# Locating the thickness of a film with (11-20) faces at which AlGaAsN (P3m1) attains a given ionisation energy

At which thickness of a film with (11-20) faces does the ionisation energy of AlGaAsN (P3m1) come to 5.468 eV, within 0.030 eV? This was determined from PBE calculations performed in VASP 6.6.1. Runs are available at 3.6, 5.4, 7.2 and 9 Å and at no other settings.

The first calculation, at 9 Å, gave 4.769 eV. The result at the limiting setting was too low, which left a single direction open for the search. The value obtained with 7.2 Å was 5.027 eV. As the shift was in the right sense but too small, the search continued to 5.4 Å, where the value was 5.107 eV. The change was in the correct direction but insufficient, and we therefore proceeded to 3.6 Å, which yielded 5.460 eV. The result is within the tolerance, and no further runs were needed. In total the search took four runs.